**Searching crystals that contain bismuth for a chosen band gap**

We look for a band gap of 0.655 eV, within 0.030 eV, among 9 crystals that contain bismuth. Each candidate is calculated separately. The method is HSE06, the program VASP. The crystal structures were relaxed beforehand with PBE. For each candidate we already know the mean atomic mass:

| candidate | mean atomic mass (u) |
|---|---|
| In4Bi3Sb (Pmma) | 151 |
| Na6BiAs (P-6m2) | 53 |
| GaIn3Bi2As2 (P-4m2) | 123 |
| GeBi2Te3Se (Imm2) | 136 |
| ZnBi2O6 (Pmn2_1) | 64 |
| SrAuBi (P6_3/mmc) | 165 |
| GaBi (zinc blende) | 139 |
| BiSbTe3 (C2) | 143 |
| LaTiBiO6 (P312) | 55 |

Earlier results for crystals that contain bismuth show a pattern. Those with a higher mean atomic mass mostly have a smaller band gap. We use this to choose the next candidate.

First we calculate In4Bi3Sb. Its band gap is 0.000 eV. This lies below the target. So we move to a lower mean atomic mass. GaIn3Bi2As2 has 123 u and gives 0.000 eV. Too low. We need a lower mean atomic mass, so we take ZnBi2O6 (64 u). It gives 0.652 eV. This is the crystal we want. It took three runs to find it.